Search among films that contain thallium for a specified surface energy

The task is to find, among 12 films that contain thallium, one whose surface energy equals 0.63 J/m² within 0.02 J/m². Each candidate is calculated in turn with Quantum ESPRESSO 7.5 at the PBE level.

Values of the mean nearest-neighbour distance are available for all candidates from earlier calculations. They are set out in the following table.

| candidate | crystal structure | film | mean nearest-neighbour distance (Å) |
|---|---|---|---|
| TlBr(001) | rock salt | 10.2 Å | 3.31 |
| TlCl(001) | rock salt | 6.5 Å | 2.97 |
| TlBi(110) | zinc blende | 12.4 Å | 3.01 |
| VTlC2(11-20) | R3m | 3.5 Å | 1.91 |
| Tl2Au(101) | I4/mcm | 11.4 Å | 2.97 |
| AlGaTlP3(010) | Imm2 | 8.0 Å | 2.41 |
| ScTlS2(11-20) | P6_3/mmc | 7.6 Å | 2.61 |
| CsTlI2(10-10) | P-3m1 | 4.5 Å | 3.52 |
| TaTlS3(010) | Pnma | 5.3 Å | 2.39 |
| Cs2TlFeF6(110) | Fm-3m | 6.6 Å | 2.22 |
| K2InTl(110) | F-43m | 5.8 Å | 3.20 |
| CsTlICl(110) | P4mm | 3.5 Å | 3.18 |

In earlier results for films that contain thallium, the mean nearest-neighbour distance and the surface energy mostly change in opposite directions: a larger mean nearest-neighbour distance is accompanied by a lower surface energy. The choice of candidates follows this trend. The search is begun with TlCl(001), for which 0.05 J/m² is obtained. Since the result is too low, a smaller mean nearest-neighbour distance is required. The candidate VTlC2(11-20) (1.91 Å) gives 1.17 J/m². A straight line through the last two results puts the target at a mean nearest-neighbour distance of about 2.42 Å. Of the candidates left, AlGaTlP3(010) comes nearest, at 2.41 Å. It gives 0.63 J/m². This is the crystal that was sought, and the search ends after three runs.